The aim here is to find the biaxial strain in the (100) plane that gives Ga3SbAs2 (Imm2) a mean nearest-neighbour distance of 2.476 Å, within 0.002 Å. All runs use PBEsol, in GPAW 26.7.0. Values can be obtained at -3, -2, -1 and 0 %, but not in between.

A first run is made at 0 %. The result is 2.490 Å. The next run uses -1 % and gives 2.475 Å. This choice follows from the last result, which was too high, and from the fact that stretching a crystal usually moves its atoms apart. This meets the target of 2.476 Å within the tolerance. The search is complete.